The target is a lattice parameter a of 3.432 Å for Hf2S (P6_3/mmc), within 0.004 Å, and the setting to be found is the share of Hf replaced by Zr. All runs use r2SCAN in VASP. Calculations can be run only at the following settings: 0, 37.5, 50, 87.5 and 100 %.

The search begins at 100 %. The result is 3.444 Å. The starting setting sat at the edge of what is available, and the value it produced is too high. That leaves only settings on one side. Running 50 % next gives 3.407 Å. A straight line through the last two runs reaches the target at about 84 %. The nearest available setting is 87.5 %, which gives 3.434 Å. With this result inside the tolerance, the search for 3.432 Å is complete after three runs.